Calculations with PBE, performed in GPAW, were used to establish at which share of Sn replaced by Pb the formation energy of Si3Ge8Sn3 (Cm) came to 0.1557 eV/atom within a tolerance of 0.0050 eV/atom. The calculations were restricted to 0, 33.3, 66.7 and 100 %, and no other settings were available.

The search began at 0 %, where the result was 0.0714 eV/atom.

Because the opening run sat at an extreme of the range and its result fell short of the target, the search continued from the one side left open. Setting 33.3 % was tried next and yielded 0.1047 eV/atom.

The change was in the right direction but insufficient, so the setting was moved on to 66.7 %, which gave 0.1444 eV/atom.

Since the last step had not gone far enough, the next run was made beyond it, at 100 %, yielding 0.1699 eV/atom.

The search ended without a setting inside the tolerance. Results at the adjacent settings 66.7 % and 100 % bracketed the target of 0.1557 eV/atom, with 66.7 % the closer at 0.1444 eV/atom. Interpolating linearly, the target would have been reached at roughly 81 %.

The following table records every run in the sequence in which it was carried out.

| share replaced (%) | formation energy (eV/atom) |
|---|---|
| 0 | 0.0714 |
| 33.3 | 0.1047 |
| 66.7 | 0.1444 |
| 100 | 0.1699 |